Locating a target formation energy among crystals of space group P-6m2

One at a time, candidates from 12 crystals of space group P-6m2 are calculated with r2SCAN in the unnamed code until one shows a formation energy of −2.358 eV/atom, within 0.090 eV/atom. The following table gives the known mean atomic mass of every candidate.

```
candidate  mean atomic mass (u)
Ta6AlSiC4                 99.07
Ta6AlSnC4                106.62
Sc2ZnPbO6                 45.85
HfAlC2                    57.37
LaScO3                    46.37
In2CdSnO6                 55.68
Sr2NiCuP2                 59.90
Ta6AlGeC4                102.78
Ir4SiGe                  144.93
ZrHf3N4                   85.34
Pt9Mo                    185.17
AlInAs2                   72.91
```

Among crystals of space group P-6m2, a higher mean atomic mass has mostly gone together with a higher formation energy in earlier results, and the choice of candidates follows this trend.

The search starts with ZrHf3N4, which gives −1.877 eV/atom.

Too high a result calls for a lower mean atomic mass. The choice falls on Sr2NiCuP2, whose mean atomic mass is 59.90 u, and it gives −0.955 eV/atom.

The rule of thumb fails for Sr2NiCuP2, whose result lies further from the target. Other things besides the mean atomic mass matter, and the search continues. Since the value is too high, Sc2ZnPbO6 is chosen next for its lower mean atomic mass of 45.85 u. It yields −2.332 eV/atom.

The result agrees with −2.358 eV/atom within the tolerance, which identifies this crystal as the one sought.